### Strain along [001] under uniaxial stress required for a target mean nearest-neighbour distance in AlSb (zinc blende)

For AlSb (zinc blende), the strain along [001] under uniaxial stress that gives a mean nearest-neighbour distance of 2.7150 Å within 0.0008 Å is determined with PBE, using CP2K. Calculations can be carried out at -1.5, 0, +1.5 and +3 % and at no other settings.

A first run is made at 0 % and gives 2.7030 Å. The value obtained so far is too low. Since stretching a crystal usually moves its atoms apart, +1.5 % was run next, and 2.7085 Å was obtained. By linear estimate, the target should be reached at about +3.3 %. The next run is therefore made at +3 %, which gives 2.7147 Å. This is within the tolerance, and the search ends after three runs.